### Screening crystals of four elements by band gap

This part looks for a crystal among 11 crystals of four elements whose band gap is 1.83 eV, with a tolerance of 0.10 eV. Candidates are calculated one after the other with HSEsol, using VASP 6.6.1. The crystal structures used here had been relaxed beforehand with a different method, PBE.

The following table gives the mean atomic mass of all candidates, which is known beforehand.

| candidate | mean atomic mass (u) |
|---|---|
| Mg2GeSnO6 (R3) | 33.59 |
| LuScAl2O6 (P3m1) | 36.99 |
| Li2GaInO4 (P-3m1) | 32.80 |
| SrHgPI (Pmm2) | 111.52 |
| Sr2VBiO6 (I4/m) | 53.12 |
| Sr2ZrTiO6 (Fm-3m) | 41.03 |
| AlIn3As2P2 (Cm) | 72.90 |
| Ga7Sb3As3P (P1) | 79.22 |
| Sr2HfTiO6 (P4/mmm) | 49.76 |
| NaCaIn3P4 (P-43m) | 59.05 |
| AlIn5Sb4P2 (P3m1) | 95.84 |

Earlier results for crystals of four elements show that those with a higher mean atomic mass mostly have a lower value of the band gap. This was used to guide the choice of candidates. The first candidate is NaCaIn3P4, and its band gap comes out as 1.07 eV. The result lies below the target, so Sr2HfTiO6 is tried next, as its mean atomic mass is lower (49.76 u). It gives 3.79 eV. The last two results give a straight line. The target lies at a mean atomic mass of about 56.45 u. Of the candidates left, Sr2VBiO6 is closest (53.12 u). It gives 1.77 eV. This is within the tolerance of the target, so this crystal is the one that was looked for.